Target: volume per atom of MgAg (CsCl type) equal to 17.243 Å³ within 0.020 Å³, varying share of Ag replaced by Au. Method PBEsol, code VASP. The setting can only take the values 0, 25, 50, 75 and 100 %.

First run, at 25 %: 17.526 Å³. Above the target, and one run cannot tell which way to move. At 50 %: 17.406 Å³.

Fitting a line through the last two results puts the target near 84 %. I ran the nearest setting, 75 %: 17.308 Å³. A straight-line estimate through the last two runs gives about 92 %. Running the nearest setting, 100 %, yields 17.255 Å³. The target was 17.243 Å³, and this result is within the tolerance, which ends the search.